I search for the biaxial strain in the (10-10) plane at which the in-plane stress of Pr2O3 (P-3m1) comes to −2.00 GPa, accepting a deviation of 0.30 GPa. Each run is a MACE-MPA-0 calculation in MACE 0.3.16. Only the following settings can be computed: -2, -1, +1 and +2 %.

Starting at −1 %, I get −1.22 GPa. So far the value is too high. From physics, more stretching needs more tensile stress. I therefore continue with −2 %, and the result is −2.51 GPa. The target of −2.00 GPa lies between the results for −2 % and −1 %, which are neighbouring settings, but neither result is within the tolerance. The closest is −2 %, with −2.51 GPa. A straight line between the two results reaches the target at about −1.6 %.